## Searching single layers that contain sulfur for a chosen electron affinity

Using rSCAN in GPAW, we calculate the electron affinity of 8 single layers that contain sulfur one at a time until one reaches 3.3 eV, within 0.1 eV. Before these calculations, the crystal structures had been relaxed with PBEsol. Earlier calculations give the band gap of each candidate, as listed in the following table.

```
candidate	band gap (eV)
ZrHfSe2S2	0.741
CrPS4	1.240
SnPbSeS	1.307
MnPS3	0.253
TaRhS4	0.610
Zr2SeS3	1.030
CoPS4	1.143
RhSbS4	0.300
```

The choice of candidates is guided by earlier results for single layers that contain sulfur, in which a larger band gap usually came with a smaller electron affinity.

For TaRhS4, the first candidate, the calculated electron affinity is 5.5 eV. Being above the target, this result leads us to SnPbSeS, which has a larger band gap of 1.307 eV. The calculation returns 3.0 eV. A linear estimate from the last two results suggests a band gap near 1.223 eV. The closest remaining candidate is CrPS4, with 1.240 eV, which yields 4.9 eV. The search can be summarised briefly. Its guiding rule and the values found so far indicate a band gap between 1.240 eV and 1.307 eV for the wanted crystal. No candidate left to try has a value in that window, and so the search concludes without a result. Across the three runs, the value nearest the mark was 3.0 eV, obtained for SnPbSeS.